For ZnTe (zinc blende), the share of Zn replaced by Be is sought at which the lattice parameter a comes to 6.0083 Å, within 0.0300 Å. Each run is a calculation with SevenNet-0+D3(BJ) in SevenNet. The set of settings at which calculations were possible is limited to 0, 25, 75 and 100 %.

The search begins at 0 %, where the value obtained is 6.0885 Å. A value that is too high at an extreme setting leaves only one direction open. Accordingly, 75 % was examined next, and it gave 5.7006 Å. A straight line through the preceding two runs meets the target at approximately 16 %. Since 25 % is the nearest setting available, the calculation is made there, giving 5.9629 Å. No setting satisfies the requirement. The target, 6.0083 Å, falls between the results obtained with the neighbouring settings 0 % and 25 %, and neither is within the tolerance. Setting 25 % comes nearest, with 5.9629 Å. Interpolating linearly between the two gives approximately 16 %.

The runs described above are collected in the following table, in the order in which they were carried out.

| share replaced (%) | a (Å) |
|---|---|
| 0 | 6.0885 |
| 75 | 5.7006 |
| 25 | 5.9629 |